At what pressure does the volume per atom of NiSe (NiAs type) reach 14.495 Å³, within 0.040 Å³? Calculations with SCAN in GPAW answer this. For this search, the available settings are 0, 2.5, 5 and 7.5 GPa. Values in between cannot be calculated.

First try: 7.5 GPa. This gives 14.246 Å³.
Here the result is too low. It is known that pressure lowers the volume per atom. Following this, we try 2.5 GPa. It yields 14.734 Å³.
Next comes a linear estimate. The last two runs point to about 4.9 GPa. At 5 GPa, the closest setting, the result is 14.478 Å³.
The result matches 14.495 Å³ within the tolerance. We stop here.